### Matching a wanted volume per atom for Al2SbP (P3m1) by adjusting the pressure

We want the pressure at which Al2SbP (P3m1) has a volume per atom of 24.290 Å³, to within 0.030 Å³. The runs use r2SCAN+D4 in VASP. The available settings are 0, 0.5, 1 and 2 GPa. There are no runs at any other setting.

The first calculation, at 0 GPa, yields 24.471 Å³.
We know that pressure lowers the volume per atom. With the current value too high, that points to 0.5 GPa, and the run there gives 24.299 Å³.
That is close enough to 24.290 Å³, within the tolerance, so the search ends after two runs.